The density of RuSe2 (Pa-3) depends on the pressure. The aim is a value of 8.020 g/cm³, within 0.010 g/cm³. The runs use PBEsol in SIESTA. Calculations are available only at 0, 1.5, 3, 4.5 and 6 GPa.

At 1.5 GPa, the first run gives 8.095 g/cm³. A result that is too high calls for a change of setting. The change is chosen because pressure raises the density. 0 GPa is taken next. It yields 8.017 g/cm³. The result matches the target of 8.020 g/cm³ within the tolerance. No further run is needed.